The task was to find the share of Bi replaced by Sb at which the mean nearest-neighbour distance of LaBi (rock salt) reached 3.251 Å, within 0.003 Å. This was determined with PBEsol calculations in VASP 6.6.1. Runs were restricted to 0, 25, 50, 75 and 100 %.

A first calculation at 0 % returned 3.278 Å. Since the first run was already at the limit of the range and gave too high a value, the remaining settings all lay in one direction. 50 % was selected next. Result: 3.251 Å. The result met the target of 3.251 Å within the tolerance, so no further runs were made.